## Target electronic permittivity among crystals that contain oxygen

Using r2SCAN+D4 in the unnamed plane-wave code, we look through 10 crystals that contain oxygen one by one for an electronic permittivity of 3.514, within 0.100.

The band gap of each candidate is already known from earlier calculations and is listed below.

\begin{tabular}{lrr}
\hline
candidate & structure & band gap (eV) \\
\hline
SrBi2O6 & P-31m & 1.798 \\
CaO & rock salt & 4.197 \\
Ga4CN2O & I-42m & 2.039 \\
ZnO2 & Pa-3 & 2.897 \\
SrCa3O4 & Pm-3m & 3.893 \\
La4TeSO4 & Cmmm & 2.808 \\
SrBiIO2 & Cmcm & 3.321 \\
SiO2 & P4\_2/mnm & 6.641 \\
Be4S3O & P-43m & 2.963 \\
Rb2IBrO6 & R3m & 3.747 \\
\hline
\end{tabular}

For crystals that contain oxygen, previous results suggest that the electronic permittivity is usually lower when the band gap is larger. This steers the search. The search begins with SrBi2O6, giving 4.058. The result is too high. Choosing a larger band gap, we take La4TeSO4, whose band gap is 2.808 eV, and get 5.668. The result for La4TeSO4 has moved away from the target, against the rule of thumb, so the band gap is clearly not all that counts. The search continues. Since the value is too high, a crystal with a larger band gap comes next. That is SiO2, at 6.641 eV, and it yields 3.245. Too low, then, so we look for a smaller band gap and pick CaO (4.197 eV). The result is 3.525. The result meets the target of 3.514, so this is the crystal we wanted.